Selecting one of the crystals of space group P-6m2 that contain oxygen by its formation energy

This section looks for a formation energy of −0.961 eV/atom among 9 crystals of space group P-6m2 that contain oxygen, with a tolerance of 0.050 eV/atom. Calculations use PBE+D3(BJ) in VASP and are done one by one. Earlier calculations give the mean nearest-neighbour distance for each candidate. These values are listed below.

| candidate | mean nearest-neighbour distance (Å) |
|---|---|
| VInSe2O2 | 2.4149 |
| In2CdSnO6 | 2.0917 |
| In2CdSiO6 | 1.9507 |
| VAlSe2O2 | 2.3645 |
| RuWO4 | 2.0452 |
| TiWO4 | 2.0253 |
| WMoO4 | 2.0435 |
| HfWO4 | 2.0865 |
| VGaSe2O2 | 2.3766 |

In earlier results for crystals of space group P-6m2 that contain oxygen, mean nearest-neighbour distance and formation energy mostly rise together. We pick candidates with this in mind. A first calculation on In2CdSnO6 gives −1.356 eV/atom. To bring the value up, a crystal with a larger mean nearest-neighbour distance is chosen. This is VAlSe2O2 (2.3645 Å), which gives −0.952 eV/atom. This crystal is the one that was looked for.